### Which biaxial strain in the (100) plane brings Ba4ZrTiSn2O12 (I4/mmm) to the target volume per atom?

The aim is to find the biaxial strain in the (100) plane at which Ba4ZrTiSn2O12 (I4/mmm) reaches a volume per atom of 13.533 Å³, to within 0.030 Å³. We use PET-OMAD-S+D3(BJ) calculations, run in UPET 0.3.1. Calculations are only available at the following settings: -1, 0, +1 and +2 %.

We start at -1 %, which gives 13.340 Å³. The value so far is too low. Since stretching a crystal usually gives it more volume, the next setting to try is +1 %, which gave 13.705 Å³.

A linear estimate based on the last two runs gives about +0.1 %. The closest available choice is 0 %, which yields 13.522 Å³. The run at 0 % gives 13.522 Å³, which meets the target. The search took three runs.